Which of 10 crystals of space group R3m that contain selenium has a maximum zone-centre phonon frequency without LO shift of 281.87 cm⁻¹, within 10.00 cm⁻¹? The maximum zone-centre phonon frequency without LO shift is calculated for one candidate at a time with PET-OMat-S in UPET. For each candidate, the volume per atom from earlier calculations is as follows.

| candidate | volume per atom (Å³) |
|---|---|
| MgCuSe2 | 23.778 |
| Lu3AsSe3 | 24.074 |
| BeCdSeS | 21.505 |
| ZnInAsSe | 26.894 |
| Cd2Pb3SeS4 | 25.032 |
| MgHg3SeS3 | 26.857 |
| BaZnTeSe | 30.917 |
| Mg2TeSe | 30.603 |
| Hg2Pb3Se2S3 | 25.962 |
| ZnBe3SeS3 | 16.590 |

Earlier results for crystals of space group R3m that contain selenium show that those with a larger volume per atom mostly have a lower maximum zone-centre phonon frequency without LO shift, which guides the choice of candidates.

Cd2Pb3SeS4 is taken first and gives 237.85 cm⁻¹.

To raise the result, MgCuSe2, with a smaller volume per atom of 23.778 Å³, is calculated next: 288.50 cm⁻¹.

This crystal is therefore the one sought, and the search ends.